Target band gap: a search over crystals that contain lutetium

We search 11 crystals that contain lutetium for a band gap of 3.6 eV, within 0.2 eV. Each candidate is calculated in turn with PBE in SIESTA. All structures had first been relaxed using LDA. For each candidate, the mean atomic mass is known in advance. The values are:

```
candidate            mean atomic mass (u)
Sr2LuNbO6 (P4/mmm)                  53.91
LaLu3B (Pm-3m)                     134.93
LuYN2 (P4/mmm)                      72.97
Lu2CdS4 (spinel)                    84.37
Lu2Si3O9 (P6_3/mcm)                 41.30
LuTaO4 (P-4m2)                      69.99
LuYTa2O8 (P2)                       62.81
LuTaO4 (Pc)                         69.99
LuScO3 (P3m1)                       53.58
LuNbSiGeO8 (I-4m2)                  41.38
Cs2LiLuCl6 (R-3m)                   66.04
```

Among crystals that contain lutetium, earlier results link a higher mean atomic mass to a smaller band gap in most cases. We use this to choose. We start with Lu2Si3O9, which gives 4.6 eV. To bring the value down, a crystal with a higher mean atomic mass is chosen. This is LuScO3 (53.58 u), which gives 3.6 eV. This meets the target. LuScO3 gives 3.6 eV. The search took two runs.